# The band gap of PbTe (rock salt) as a function of biaxial strain in the (001) plane: work so far

For PbTe (rock salt), the task is to tune the biaxial strain in the (001) plane until the band gap is 0.568 eV, within 0.009 eV. Each setting is calculated with PBEsol in PySCF 2.15.1. The setup allows runs at -1.5, 0, +1.5 and +3 % only, and nothing in between.

At 0 %, the starting point, the result is 0.479 eV. This is too low. A single run says nothing about which way the value moves, so we tried +3 % as well and got 0.568 eV. We stop here. At +3 % the result is 0.568 eV, close enough to 0.568 eV, and two runs were needed.